**Searching crystals of the Cu3Au type for a wanted shear modulus**

This search goes through 12 crystals of the Cu3Au type to find a shear modulus of 106.62 GPa, within 5.00 GPa. We calculate the shear modulus with LDA in SIESTA for one crystal at a time.

The following table collects the mean nearest-neighbour distance of the candidates, as earlier calculations give it.

| candidate | mean nearest-neighbour distance (Å) |
|---|---|
| PtW3 | 2.7766 |
| Mg3P | 2.9625 |
| Au3Sn | 2.9513 |
| ScSi3 | 2.7557 |
| VFe3 | 2.4465 |
| TaFe3 | 2.5354 |
| ZnAu3 | 2.8268 |
| ScAl3 | 2.8511 |
| Ni3Pt | 2.5183 |
| AgMo3 | 2.7758 |
| PdIr3 | 2.6995 |
| Fe3Sn | 2.6226 |

Earlier results for crystals of the Cu3Au type show that those with a larger mean nearest-neighbour distance mostly have a lower shear modulus, and this guides the choice of the next candidate.

1. For AgMo3, the first candidate, the calculated shear modulus is 99.02 GPa.
2. Too low, so we pick a crystal with a smaller mean nearest-neighbour distance, namely ScSi3 at 2.7557 Å. It yields 52.04 GPa.
3. The value for ScSi3 moves the wrong way. Clearly the mean nearest-neighbour distance is not all that counts. Since the value is too low, we choose TaFe3, with a smaller mean nearest-neighbour distance of 2.5354 Å. The calculation gives 104.80 GPa.

The crystal thus fulfils the condition, and the search ends after three runs.